Among 14 crystals that contain titanium, I looked for one with a volume per atom of 12.364 Å³ to within 0.400 Å³. The calculations were done with WC in SIESTA, one candidate at a time. The mean atomic mass of each candidate is already known and is listed below.

| candidate | mean atomic mass (u) |
|---|---|
| Zr2HfTiSe8 (P-42m) | 86.7 |
| TiMnPb2O6 (P4/mmm) | 61.3 |
| Sr3HfTi2O9 (P-3m1) | 45.4 |
| HfTi3S8 (Cmmm) | 48.2 |
| TiPtSi (Pnma) | 90.3 |
| ZrHfTi2Si3Ge (Pm) | 65.3 |
| HfTi3O8 (Cmmm) | 37.5 |
| TiPdSi2 (P2_1/m) | 52.6 |
| Ti3NbO8 (Cmmm) | 30.4 |
| HfTiPb2O6 (P4/mmm) | 73.7 |
| Zr2TiSiO8 (I-4) | 32.2 |
| HfTi5C3N3 (Pm) | 41.3 |
| Ti5NiSi2B (Amm2) | 40.6 |
| TiAl (P4/mmm) | 37.4 |

Among crystals that contain titanium, a higher mean atomic mass has mostly gone with a larger volume per atom in earlier results. That helped decide which candidate to try.

The first calculation, for HfTi3O8, gave 10.856 Å³.

Since the result is below the target, I moved to a higher mean atomic mass and took Sr3HfTi2O9 (45.4 u), which gave 12.430 Å³.

Since that is close enough to 12.364 Å³, this crystal is the one the search was meant to find, and the search ends after two runs.